### A search through crystals that contain strontium for a specific mean nearest-neighbour distance

The question is which of 9 crystals that contain strontium has a mean nearest-neighbour distance of 2.9927 Å, within 0.0060 Å. The mean nearest-neighbour distance is calculated with CHGNet 0.3.0 in the chgnet package, one candidate at a time.

The table below gives the known mean atomic mass of each candidate.

| candidate | structure | mean atomic mass (u) |
|---|---|---|
| SrAg2Hg | Cmcm | 126.0 |
| SrCuO2 | P4/mmm | 45.8 |
| SrRuO3 | I4/mcm | 47.3 |
| BaSrMn2O6 | P-6m2 | 43.1 |
| Sr2ZrTiO6 | Amm2 | 41.0 |
| SrZrAl2O6 | Imm2 | 32.9 |
| SrTiO3 | I4/mcm | 36.7 |
| Sr2YVO6 | Fm-3m | 41.1 |
| SrCaO4 | I422 | 31.9 |

Earlier results for crystals that contain strontium show that those with a higher mean atomic mass mostly have a larger mean nearest-neighbour distance. That is a useful guide when choosing the next candidate.

The first candidate is SrTiO3, and its mean nearest-neighbour distance comes out at 2.1181 Å. That is too low, so the next candidate should have a higher mean atomic mass: SrAg2Hg, with 126.0 u. It gives 2.9907 Å. So this crystal is the one, found after two runs.